## The biaxial strain in the (11-20) plane at which WO3 (P6/mmm) reaches the wanted band gap

The band gap of WO3 (P6/mmm) should come to 0.616 eV, within 0.005 eV. I searched for the biaxial strain in the (11-20) plane that does this, using PBEsol in the unnamed code. We can only run it at -2.4, -1.2, 0, +1.2 and +2.4 %.

First I tried +1.2 %. The result was 0.571 eV. That was below the target, and one run can't show the direction. A second run at −1.2 % gave 0.625 eV. The target sits between what −1.2 % and +1.2 % gave. A run at 0 %, between them, gave 0.613 eV. This lies within the tolerance of the target. The search took three runs.

The table below lists every run in order.

<table>
<tr><th>strain (%)</th><th>band gap (eV)</th></tr>
<tr><td>1.2</td><td>0.571</td></tr>
<tr><td>−1.2</td><td>0.625</td></tr>
<tr><td>0</td><td>0.613</td></tr>
</table>